Choosing the biaxial strain in the (001) plane for a set in-plane stress in Ga2InN3 (I-4m2)

At which biaxial strain in the (001) plane does the in-plane stress of Ga2InN3 (I-4m2) reach -2.3 GPa, within 0.2 GPa? Calculations with CHGNet 0.3.0 in the chgnet package answer this. Runs are possible only at -2, -1, +1 and +2 %.

The first run, at +2 %, gives 1.8 GPa. So far the value is too high. It is known that more stretching needs more tensile stress. This points to +1 % as the next setting. The result is 0.9 GPa. A linear estimate from the last two runs puts the target at about -2.6 %. The closest setting on offer is -2 %. It gives -2.4 GPa. This lies within the tolerance. The search ends after three runs.